For ZnTe (zinc blende), we look for the shear strain between [110] and [001] at which the mean nearest-neighbour distance equals 2.6461 Å to within 0.0007 Å. Each run uses HSE06 in VASP. Runs are possible only at 0, +1.12, +2.25 and +3.38 %, so the answer is limited to these settings.

We start at 0 % and obtain 2.6606 Å. Run one was made at the edge of the available settings. Its value was too high, which leaves settings on one side only. Setting +2.25 % comes next and gives 2.6511 Å.

From the last two runs, a linear estimate gives +3.4 %. At +3.38 %, the closest available setting, the result is 2.6462 Å. This is within the tolerance, so the search stops here.